# Selection among crystals that contain germanium of a crystal with a prescribed band gap

The following question is considered: which of 12 crystals that contain germanium has a band gap of 0.633 eV, within 0.100 eV? The band gap is obtained with HSE06@PBE in GPAW, one candidate after another. All calculations were performed on structures that had been relaxed with PBE beforehand.

The table below lists the known mean atomic mass of each candidate.

| candidate | structure | mean atomic mass (u) |
|---|---|---|
| SiGe2Sn | I-42d | 73.01 |
| Y2GeSnO7 | Cm | 43.74 |
| CsGeI2Br | Fmmm | 107.85 |
| Zr3GeO8 | Cmmm | 39.52 |
| Mg6SiGeSn | Imm2 | 40.58 |
| ZrGeO4 | Cmmm | 37.98 |
| GeSnO4 | Imm2 | 42.56 |
| Si2Ge3SnN8 | Pm | 36.06 |
| Hf5GeN8 | Pm | 76.94 |
| Sr6SiGeO2 | Pmma | 65.84 |
| GaAuGeTe4 | I-4 | 121.39 |
| Mg2GeSnN4 | Pc | 37.00 |

The selection makes use of the observation, from earlier results for crystals that contain germanium, that a higher mean atomic mass is mostly accompanied by a smaller band gap. As the first candidate, ZrGeO4 is taken. Its band gap comes out as 3.076 eV. This result is too high, so a crystal with a higher mean atomic mass is taken next: SiGe2Sn, with a mean atomic mass of 73.01 u. It gives 0.683 eV. The target is met by SiGe2Sn, for which 0.683 eV is obtained. In all, two runs were required.